# Finding the pressure that gives YNiSb (half-Heusler) a prescribed volume per atom

For YNiSb (half-Heusler), the volume per atom depends on the pressure. The aim is to find the setting that gives 20.26 Å³ within a tolerance of 0.03 Å³, and PBEsol calculations in GPAW are used for this. Only a limited set of settings is available for the calculations, namely 0, 1, 2 and 3 GPa.

At 0 GPa, the calculation yields 20.47 Å³. The next setting is fixed by the observation that pressure lowers the volume per atom. As the present value is too high, the run is made at 2 GPa. It gives 20.09 Å³.

Drawing a straight line through the two most recent results places the target at about 1.1 GPa. The calculation is carried out at 1 GPa, the setting closest to this, giving 20.28 Å³. This is within the tolerance, and the search is ended.